Tuning the density of YScGaN3 (Cm) by biaxial strain in the (001) plane

At which biaxial strain in the (001) plane does the density of YScGaN3 (Cm) reach 5.74 g/cm³, within 0.02 g/cm³? This is answered here by calculations with PET-MAD-S 1.6+D3(BJ) in UPET 0.3.1. For reference, the available settings are 0, +1.5, +3 and +4.5 %, and no others.

The search starts at +3 %, with a result of 5.52 g/cm³. A value that is too low calls for a change of setting, and stretching a crystal usually lowers its density. The next choice is +1.5 %, with a result of 5.63 g/cm³. The last two points define a straight line that meets the target at about 0.0 %. At 0 %, the closest available setting, the value is 5.74 g/cm³. That is close enough to the target of 5.74 g/cm³, and the search stops here.